### Finding the thickness of a film with (111) faces that gives SrF2 (fluorite) a chosen minimum direct gap

Using r2SCAN in GPAW 26.7.0, we look for the thickness of a film with (111) faces that brings the minimum direct gap of SrF2 (fluorite) to 7.300 eV, within 0.004 eV. We can run calculations at 6.6, 9.9, 13.2 and 16.6 Å and at no other settings.

Starting at 16.6 Å, the result is 7.317 eV.

The first setting tried sits at the edge of the range, and the result was too high. Only settings on one side are left to try. 13.2 Å comes next and yields 7.302 eV.

That is close enough to the target of 7.300 eV, and the search stops after two runs.